Target: a band gap of 0.793 eV within 0.030 eV for W2TeSe2S (P3m1). Variable: biaxial strain in the (0001) plane. Calculations: HSE06+D3, VASP 6.6.1. Only the settings -0.8, 0, +0.8 and +1.6 % are available for calculation.

Starting at 0 %: 1.125 eV.

The value is too high. One run does not give the direction, so a second run follows at +0.8 %: 0.949 eV.

The last two runs, joined by a straight line, put the target near +1.51 %. Run at +1.6 %, the closest available: 0.777 eV.

This is within the tolerance, and the search ends.